The aim is a crystal among 13 crystals that contain aluminium whose Debye temperature is 191.18 K, within 20.00 K. The Debye temperature is obtained with PET-MAD-S 1.6 in UPET for one candidate after another. The table lists the volume per atom of each candidate from earlier calculations.

```
candidate            volume per atom (Å³)
AlGa2Cd3Sb3Te3 (Cm)                 32.03
AlInBi2 (P-4m2)                     35.20
AlP (zinc blende)                   20.52
CaAlAs (P3m1)                       24.35
Al4B2P5N (P1)                       15.46
Zn2AlAgSe3S (Cm)                    22.78
Al4SbAs2P (Cm)                      23.83
BaAl4Si3 (P4/mmm)                   21.40
SrAl2Ga2 (P-3m1)                    23.96
AlBN2 (P-4m2)                        8.04
AlRu (CsCl type)                    13.24
Th3AlGa2Rh3 (Amm2)                  20.40
Al2GaIn3N6 (Cm)                     12.92
```

Earlier results for crystals that contain aluminium show that those with a larger volume per atom mostly have a lower Debye temperature. This trend guided the choice of candidates.

For BaAl4Si3, the first candidate, the Debye temperature comes out as 305.25 K. Too high, so the search moves to a larger volume per atom. CaAlAs, with 24.35 Å³, gives 352.87 K. With CaAlAs, the result moves the wrong way despite the rule of thumb, so the volume per atom does not explain everything. The search proceeds. With the value too high, the next candidate is AlGa2Cd3Sb3Te3, with a larger volume per atom (32.03 Å³). It yields 203.42 K. The crystal matches the target of 191.18 K. The search ends after three runs.